For SiC (P3m1), the pressure is sought at which the mean nearest-neighbour distance equals 1.878 Å to within 0.001 Å. Each run uses Vashishta in LAMMPS. Calculations are available only at 0, 2.5, 5 and 7.5 GPa.

A first calculation at 0 GPa gives 1.884 Å. Given that pressure usually brings the atoms closer together and that the present value is too high, the next run uses 5 GPa. Its result is 1.871 Å.

From a linear estimate through the last two points, the target lies at about 2.3 GPa. The run at the nearest available setting, 2.5 GPa, gives 1.878 Å. The target value 1.878 Å is reached within the tolerance, which ends the search.